### Searching among niobium-doped crystals for a crystal with a chosen substitution energy

This search looks among 12 niobium-doped crystals for a substitution energy of -1.926 eV within 0.100 eV. Each candidate is calculated in turn with r2SCAN+D3(BJ) in the unnamed code. Listed here is change in volume per atom for the candidates, as found in earlier calculations.

| candidate | crystal structure | defect | change in volume (%) |
|---|---|---|---|
| WMoSeS3 | P3m1 | Nb-doped, cell of 24 atoms | 0.4 |
| TaS2 | R-3m | Nb-doped, cell of 24 atoms | 0.0 |
| YTaO4 | C2/c | Nb-doped, cell of 24 atoms | 0.0 |
| MoSeS | P-6m2 | Nb-doped, cell of 24 atoms | 0.4 |
| Zr2TiSe4S2 | P3m1 | Nb-doped, cell of 36 atoms | -1.6 |
| GeO2 | rutile | Nb-doped, cell of 24 atoms | 3.8 |
| HfTe2 | CdI2 type | Nb-doped, cell of 27 atoms | -2.0 |
| LiTaO3 | R3c | Nb-doped, cell of 40 atoms | 1.5 |
| SiS2 | CdI2 type | Nb-doped, cell of 27 atoms | 2.5 |
| W2Se3S | P3m1 | Nb-doped, cell of 24 atoms | 0.5 |
| ZrTiS4 | P-3m1 | Nb-doped, cell of 24 atoms | -2.6 |
| TiSe2 | R-3m | Nb-doped, cell of 36 atoms | -0.1 |

For niobium-doped crystals, earlier results indicate that substitution energy mostly falls where change in volume per atom is larger. The search uses this to pick candidates. The search begins with Nb-doped TiSe2, which gives 1.109 eV. Since the result is too high, Nb-doped GeO2 is chosen next for its larger change in volume per atom of 3.8 %, and it gives -1.938 eV. Being within the tolerance, this crystal concludes the search.